### Finding the biaxial strain in the (0001) plane that gives MgSiN2 (R3m) a chosen volume per atom

Calculations with LDA, run in Quantum ESPRESSO, can tell us at which biaxial strain in the (0001) plane the volume per atom of MgSiN2 (R3m) comes to 10.988 Å³, within a tolerance of 0.050 Å³. It helps to keep in mind that the calculations cover just -1.5, 0, +1.5 and +3 %, and nothing beyond these settings.

We begin at 0 %, which gives 10.565 Å³. With the current result too low, physics offers a clear hint: stretching a crystal usually gives it more volume. Following that hint, the search moves to +1.5 %, which gives 10.826 Å³.

If the result changed in a straight line, the target would lie at about +2.4 %. The run at +3 %, the nearest available setting, gives 11.088 Å³. No available setting hits the target. The neighbouring settings +1.5 % and +3 % bracket 10.988 Å³, yet both results miss it by more than the tolerance allows. The nearest is +3 %, which gives 11.088 Å³, and a linear estimate between them places the target at roughly +2.4 %.